Using vdW-DF in SIESTA, candidates from 11 crystals of three elements are calculated one after another to find a transverse speed of sound of 3.284 km/s, within 0.100 km/s.

For each candidate, the mean nearest-neighbour distance is already known from earlier calculations:

```
candidate,structure,mean nearest-neighbour distance (Å)
HfNbC2,P4/mmm,2.30
LaZnAg,P-6m2,2.97
TaZnO3,cubic perovskite,2.17
ZrNbC2,P4/mmm,2.31
ZnSiN2,R3m,1.81
TaCdO3,cubic perovskite,2.19
LiLaAg,P-6m2,2.98
KTaO3,cubic perovskite,2.19
HfTaC2,P-4m2,2.13
LiIn2Ir,Heusler,2.88
TaHgO3,cubic perovskite,2.20
```

Among crystals of three elements, a larger mean nearest-neighbour distance has mostly gone with a lower transverse speed of sound in earlier results. The choice of candidates follows this trend. Starting with LiLaAg, the calculation gives 1.569 km/s. Too low. Next comes ZrNbC2, whose mean nearest-neighbour distance is smaller, at 2.31 Å, and its result is 5.106 km/s. The value lies above the target, so the search turns to a larger mean nearest-neighbour distance and takes LiIn2Ir, at 2.88 Å. This gives 1.782 km/s. After three runs, the screen ends without a match. Going by the results so far and the rule that guided the search, the wanted crystal should have a mean nearest-neighbour distance between 2.31 Å and 2.88 Å, yet none of the untried candidates falls in that range. The closest result was that of LiIn2Ir, with 1.782 km/s.